**Screening crystals of two elements for a target minimum direct gap**

Among 12 crystals of two elements, we look for a minimum direct gap of 1.570 eV, to within 0.200 eV, running G0W0@PBEsol in VASP for one candidate after another. Structures used here were relaxed beforehand with PBEsol.

The table below lists the mean atomic mass of each candidate, which is already known.

```
candidate    structure  mean atomic mass (u)
BaO2            I4/mmm                    56
Al2O3              R3m                    20
HgS             P3_121                   116
RuP2              Pnnm                    54
MgSe         rock salt                    52
PbS          rock salt                   120
SiGe                Cm                    50
AlAs       zinc blende                    51
Sc2O3             R-3c                    28
AlN           wurtzite                    20
OsP2              Pnnm                    84
CdS           wurtzite                    72
```

For crystals of two elements, a higher mean atomic mass has mostly gone with a smaller minimum direct gap in earlier results. The choice is guided by that. A first calculation, for PbS, returns 0.617 eV. Too low. Turning to a lower mean atomic mass, the next candidate is HgS (116 u), which gives 1.712 eV. This is the crystal that was looked for. It meets 1.570 eV, and the search needed two runs.